At which biaxial strain in the (001) plane does the maximum zone-centre phonon frequency without LO shift of WMo2 (Fmmm) reach 214.92 cm⁻¹, within 0.40 cm⁻¹? Calculations with SevenNet-l3i5 in SevenNet 0.13.0 answer this. We can compute results at -1.5, -0.75, 0, +0.75 and +1.5 %, and at no other setting.

The first run, at 0 %, gives 218.93 cm⁻¹. The result exceeds the target. We need a second point to find the direction. At +1.5 % we get 214.79 cm⁻¹. This meets the target of 214.92 cm⁻¹ within the tolerance. The search ends after two runs. An interpolation between the runs gives about +1.453 % for exactly 214.92 cm⁻¹.